# Adjusting share of Te replaced by Se to reach a chosen volume per atom in ZnTe (zinc blende)

Goal: a volume per atom of 22.1 Å³ (within 0.3 Å³) for ZnTe (zinc blende), to be reached by adjusting the share of Te replaced by Se. All runs used PBEsol in GPAW 26.7.0. The runs were limited to 0, 25, 50, 75 and 100 %. No other settings were possible.

Run 1 was made at 50 % and gave 25.0 Å³. Too high. With only one point the direction was not known, so a second run followed at 0 %, giving 27.7 Å³.

Since the last step had gone the wrong way, a run on the other side, at 100 %, was made next. It gave 22.3 Å³. That met the target within the tolerance. The search was closed after three runs.

The full list of runs, in order of execution, is given below.

```
share replaced (%)	volume per atom (Å³)
50	25.0
0	27.7
100	22.3
```